## Solution: choosing the share of Mg replaced by Si that gives Mg (hcp) its wanted lattice parameter a

Sought is the share of Mg replaced by Si that brings the lattice parameter a of Mg (hcp) to 3.1462 Å, to within 0.0020 Å, as calculated with PBEsol in VASP 6.6.1. Only the following settings are available: 0, 2.78, 4.17 and 6.25 %.

Starting at 2.78 %, the result is 3.1661 Å. One run cannot tell which way lowers the value, so the next is at 4.17 %. It gives 3.1457 Å. The run at 4.17 % gives 3.1457 Å and so meets the target. The search needed two runs.